Which of 13 crystals of space group P4/mmm has a formation energy of -0.621 eV/atom, within 0.100 eV/atom? The formation energy is calculated with PBE in VASP, one candidate at a time.

The mean atomic mass of each candidate is already known:

```
candidate   mean atomic mass (u)
Al2GaNi4Ge                    54
Sr2HfPbO6                     66
CoIr3C                       130
GePb3S4                      103
LuYSn6                       122
InPd5P                        97
WSnO4                         61
Ag2ClF                        68
Zn2CoAu                       97
ZrRuSi2                       62
Ba2ZrRuO6                     56
Sr2LaBiO6                     62
La2Zn8Co                      78
```

The choice is guided by earlier results for crystals of space group P4/mmm: a higher mean atomic mass usually comes with a higher formation energy.

The search starts with Ba2ZrRuO6, which gives -2.512 eV/atom.

The result lies below the target, so GePb3S4 is tried next, as its mean atomic mass is higher (103 u). It gives -0.414 eV/atom.

The value lies above the target, so InPd5P is chosen for its lower mean atomic mass, 97 u. It yields -0.556 eV/atom.

After three runs, InPd5P meets the target with -0.556 eV/atom.